# Effective electron mass of Al8GaInAs10 (Cm) as a function of biaxial strain in the (100) plane

This section searches for the biaxial strain in the (100) plane that gives Al8GaInAs10 (Cm) an effective electron mass of 0.075 mₑ, with a tolerance of 0.003 mₑ. All runs use PBE, as implemented in GPAW. Calculations are available only at -2, -1, 0, +1 and +2 %.

A first calculation at 0 % gives 0.090 mₑ. The result is too high. With only one point the direction is unknown, so the next run is at -2 %, giving 0.337 mₑ. Reversing the direction, the next run at +2 % gives 0.076 mₑ. The result lies within the tolerance, so the search stops here.